Searching crystals of two elements for a wanted shortest interatomic distance

Using the unnamed code with PBEsol, I went through 9 crystals of two elements one at a time to find one with a shortest interatomic distance of 1.933 Å, within 0.030 Å.

Each candidate's mean atomic mass is already available. The list:

```
candidate	structure	mean atomic mass (u)
BaO	NiAs type	77
TaRu	P4/mmm	141
YB2	P6/mmm	37
BiRh	NiAs type	156
Cr2C	P-3m1	39
CoGe	P2_13	66
KI	rock salt	83
TiPd	Pmma	77
HfO2	P2_1/c	70
```

Past results on crystals of two elements point one way. A higher mean atomic mass usually comes with a larger shortest interatomic distance, and that helps decide what to try. The first run is for TiPd: 2.709 Å. The result is above the target, so the next candidate should have a lower mean atomic mass. YB2 has 37 u and comes out at 1.889 Å. The last two results, joined by a straight line, point to a mean atomic mass of about 39 u. Among the candidates left, Cr2C is nearest, with 39 u, and gives 1.936 Å. So this crystal is the one, and no further candidates need checking.